I want to find, among 12 crystals of space group I-4m2, one with a basal-plane Drude plasma energy of 7.148 eV, within 0.200 eV. I compute the candidates one after another with PBEsol in VASP. Known values of the Fermi velocity, from earlier calculations, for each candidate:

| candidate | mean Fermi velocity (×10⁵ m/s) |
|---|---|
| NiPtGe | 8.486 |
| Fe2CoNi | 2.860 |
| Cu2AgRu | 1.732 |
| TiAl2Ag | 3.787 |
| AlCoNiRh | 2.544 |
| CoNiCuMo | 2.859 |
| AlCuAu2 | 9.319 |
| InCuAg2 | 12.192 |
| Ni2PdPt | 2.505 |
| Ni2AuPd | 2.251 |
| AlCuAg2 | 10.060 |
| FeCoPt2 | 2.985 |

Earlier results for crystals of space group I-4m2 show that those with a higher Fermi velocity mostly have a higher basal-plane Drude plasma energy. I use this to guide the choice of the next candidate.

1. My first calculation is for InCuAg2. It gives 8.772 eV.
2. The value is above the target. I move to NiPtGe, whose Fermi velocity is lower (8.486 ×10⁵ m/s), and obtain 5.373 eV.
3. Drawing a straight line through the last two results gives a Fermi velocity of about 10.421 ×10⁵ m/s for the target. Of those left, AlCuAg2 is closest, at 10.060 ×10⁵ m/s. The result is 8.440 eV.
4. From a straight line through the previous two points, I expect the target at a Fermi velocity of roughly 9.397 ×10⁵ m/s. I calculate AlCuAu2 (9.319 ×10⁵ m/s), the nearest one left, and obtain 7.012 eV.

This crystal is the one I was looking for, so the search ends here.